Locating a crystal with a specified elastic constant C13 among crystals of space group P3m1

To find a crystal among 10 crystals of space group P3m1 with an elastic constant C13 of 44.06 GPa, within 3.00 GPa, the candidates were calculated one by one with PET-OMAD-S, using UPET.

The table below lists the volume per atom of the candidates, as obtained in earlier calculations.

| candidate | volume per atom (Å³) |
|---|---|
| ZnCd2SeS2 | 23.9 |
| CuAgAuSn | 19.1 |
| ZnCd2Se3 | 26.2 |
| MoSi3C4 | 10.9 |
| CaAlSiH | 16.7 |
| MgZnCd2S4 | 22.8 |
| SnPb2C | 25.0 |
| TiWSeS | 15.0 |
| Zn3Cd3Se5S | 24.6 |
| Al4Sb3As | 27.5 |

For crystals of space group P3m1, a larger volume per atom had mostly coincided with a lower elastic constant C13 in earlier results, so candidates were selected with this in mind. The search began with Zn3Cd3Se5S, which gave 39.00 GPa. As the result lay below the target, ZnCd2SeS2 was taken next for its smaller volume per atom of 23.9 Å³, and it gave 42.10 GPa. This crystal therefore matched the target of 44.06 GPa, and the search was complete after two runs.